### Which biaxial strain in its plane gives GaSbTeSe2 (single layer) the mean nearest-neighbour distance we want?

For GaSbTeSe2 (single layer), the aim is a mean nearest-neighbour distance of 2.745 Å, within 0.003 Å. The question is what biaxial strain in its plane gets there, and rSCAN calculations in GPAW answer it. The search is confined to 0, +1.5, +3 and +4.5 %, as these are the only settings at which runs can be made.

At 0 %, the starting point, the result is 2.730 Å.

The result so far is too low, and physics points the way: stretching a crystal usually moves its atoms apart. Moving accordingly to +3 % gives 2.764 Å.

Going by a straight line through the last two runs, the target should be near +1.3 %. The nearest setting, +1.5 %, produces 2.747 Å.

That is within the tolerance, so the search ends after three runs.